The target is an in-plane stress of 0.670 GPa ± 0.100 GPa for Cd4Te3Se (P3m1). The biaxial strain in the (0001) plane is varied, and each setting is evaluated with bond-order in LAMMPS 22 Jul 2025. Runs can be carried out at -2, -1, +1 and +2 % and at no other settings.

The search was started at +2 %, where a value of 1.415 GPa was obtained. As the result is too high and more stretching needs more tensile stress, the search was moved accordingly. With +1 %, 0.734 GPa was obtained. The target of 0.670 GPa is thereby met within the tolerance, and the search was stopped.